We look for the share of Ga replaced by Al that brings the lattice parameter a of GaInN2 (R3m) to 3.30 Å, within 0.01 Å, calculating each setting with PBEsol in the unnamed code. We can only run the calculations at 0, 33.3, 66.7 and 100 %.

The search opens with a run at 66.7 %, which gives 3.32 Å. Since the value is too high and one run cannot tell the direction, we also run at 33.3 %. The result is 3.33 Å.

The value moved away from the target, so we turn around and try 100 %. The result is 3.30 Å. That result is close enough to the target of 3.30 Å, and we stop after three runs.